The biaxial strain in the (001) plane required for a given mean nearest-neighbour distance of TiTa2Nb2Ru5 (P4/mmm)

Calculations with PET-MAD-S 1.6 in UPET 0.3.1 are used to find the biaxial strain in the (001) plane at which the mean nearest-neighbour distance of TiTa2Nb2Ru5 (P4/mmm) comes to 2.714 Å, allowing a deviation of 0.002 Å. It should be understood that results can be obtained solely at -1.5, 0, +1.5 and +3 %.

A first calculation at 0 % yields 2.703 Å.

At this stage the result is too low. It is known that stretching a crystal usually moves its atoms apart, and the search therefore moves to +3 %, where the value is 2.727 Å.

A linear estimate from the last two results places the target near +1.4 %. The run is therefore made at +1.5 %, the closest setting available, and yields 2.715 Å.

The result is thus close enough to the target, and the search is complete after three runs.